On the strain along [001] under uniaxial stress required for a given mean nearest-neighbour distance of WO3 (ReO3 type)

This section seeks the strain along [001] under uniaxial stress that brings the mean nearest-neighbour distance of WO3 (ReO3 type) to 1.8657 Å within 0.0020 Å, using a series of PBEsol calculations in VASP. The set of settings at which calculations were possible is limited to -4.5, -3, -1.5 and 0 %.

The starting point is 0 %, for which the calculation returns 1.9041 Å. The search has so far produced a value that is too high. As stretching a crystal usually moves its atoms apart, the next run is made at -1.5 %, which returns 1.8908 Å. A straight line through the preceding two runs meets the target at approximately -4.3 %. Since -4.5 % is the nearest setting available, the calculation is made there, giving 1.8643 Å. This value meets the target of 1.8657 Å within the tolerance, so no further runs are required.